For Ge2SeS (P2_1/m), the mean nearest-neighbour distance is to be brought to 2.4867 Å, within 0.0006 Å, by choice of number of layers. Each run is a calculation with rev-vdW-DF2 in VASP 6.6.1. Admissible settings: 1, 2, 3 and 4 layers. No intermediate values can be computed.

A first calculation at 1 layer returns 2.4682 Å. The first run used a setting at one end of the range, and its value was too low. Only settings on one side remain, so the next run uses 2 layers. It gives 2.4783 Å. Right direction, too short a step. The next run, at 3 layers, gives 2.4855 Å. The last step went the right way but not far enough, so the next run is at 4 layers, further on. It gives 2.4870 Å. This meets the target 2.4867 Å within the tolerance. The search ends, having taken four runs.